Finding the biaxial strain in the (001) plane at which LiH (rock salt) reached a chosen volume per atom

The task was to find the biaxial strain in the (001) plane that brought the volume per atom of LiH (rock salt) to 7.8 Å³, within 0.1 Å³. Each run was an AM05 calculation done in SIESTA 5.4.2. We restricted ourselves to -2, -1, 0, +1 and +2 %, because no calculations could be carried out at any other setting.

At 0 %, the first calculation gave 8.1 Å³. At this point the value was too high. We knew that stretching a crystal usually gives it more volume, so we chose -2 % as the next setting, on the side that this pointed to. It gave 7.8 Å³. The value lay within the tolerance, and the search was complete after two runs.